### Adjusting pressure in Zr2HfTaSi4 (Pmmm) until the density matches the target

Using PBEsol in VASP 6.6.1, I vary the pressure until the density of Zr2HfTaSi4 (Pmmm) is 8.242 g/cm³ to within 0.010 g/cm³. My runs have to be done at one of 0, 1.5, 3 and 4.5 GPa.

At 0 GPa the result is 8.060 g/cm³. Result is too low. From physics, pressure raises the density. Next I ran 1.5 GPa, and it gave 8.153 g/cm³. By a straight line through the last two results, the target lies at about 2.9 GPa. I ran the nearest setting, 3 GPa, and got 8.242 g/cm³. This is within tolerance, so the search ends after three runs.